Biaxial strain in its plane as a means of setting the mean nearest-neighbour distance of InS (single layer)

Using the chgnet package at the CHGNet 0.3.0 level, we search for the biaxial strain in its plane at which the mean nearest-neighbour distance of InS (single layer) equals 2.561 Å within 0.001 Å. In the present work, only the settings -1, -0.5, 0, +0.5 and +1 % were accessible to calculation.

A first calculation is made at 0 %, giving 2.556 Å.

The value obtained so far is too low. Since stretching a crystal usually moves its atoms apart, the next run used +1 %, which gave 2.561 Å. With this result inside the tolerance, the search is complete after two runs in total.